Target: a mean nearest-neighbour distance of 2.823 Å for MgTe (wurtzite), to within 0.001 Å, by varying the biaxial strain in the (11-20) plane. Calculations were done with PBE in VASP. Calculations can only be run at the following settings: 0, +0.8, +1.6 and +2.4 %.

The run at +0.8 % comes out at 2.821 Å.

Stretching a crystal usually moves its atoms apart, as is well established. With the value too low, the search moves to +1.6 % and obtains 2.826 Å.

Neither +0.8 % nor +1.6 % gets within the tolerance of the target, although 2.823 Å lies between their results and the two settings are neighbours. The nearer is +0.8 %, giving 2.821 Å. Interpolating linearly gives about +1.12 %.